The aim was to find the strain along [100] under uniaxial stress that brings the transverse strain of CoNi2Ru (Cc) to 0.605 %, within a tolerance of 0.060 %, on the basis of PBE calculations carried out in VASP 6.6.1. Runs can be carried out only at -2.4, -1.2, +1.2 and +2.4 %, with no intermediate settings.

At +1.2 %, the initial run returns −0.322 %.

With the current value too low, the choice of the next setting follows from the fact that a crystal that is stretched in one direction usually shrinks across it. Accordingly, −1.2 % is calculated next and yields 0.321 %.

A straight line through the last two runs reaches the target at about −2.3 %. The nearest available setting is −2.4 %, which gives 0.642 %.

Since this is within the tolerance, the search is complete after three runs.